For 9 crystals of space group Cm, the Debye temperature is not yet known. The crystal that reaches 264.37 K, within 10.00 K, is located by calculating the candidates successively with PET-OMAD-S in UPET 0.3.1.

As a guide, the table below gives the mean atomic mass, which is known for every candidate:

```
candidate,mean atomic mass (u)
TaNbSb2,129.3
Nb2As3P,73.6
Si9C,26.5
Al2GaIn2SbAs4,77.5
Ge11C3,59.6
Ca2MgCd3Sb4,92.9
Au2HgSnSe3S,122.8
ZnHg3Te2Se2,135.0
Cd4Ge4As3P5,70.0
```

The choice follows a trend seen in earlier results for crystals of space group Cm, in which a higher mean atomic mass mostly goes with a lower Debye temperature. The first candidate is Si9C, for which the Debye temperature comes out as 620.61 K. A higher mean atomic mass is called for, as the last value was too high. For Ca2MgCd3Sb4, with a mean atomic mass of 92.9 u, the calculation gives 216.81 K. On a linear estimate from the two most recent results, the target corresponds to a mean atomic mass near 85.1 u. The closest remaining candidate is Al2GaIn2SbAs4, at 77.5 u. Its result is 269.73 K. Since this result is within the tolerance, the crystal in question is the one looked for.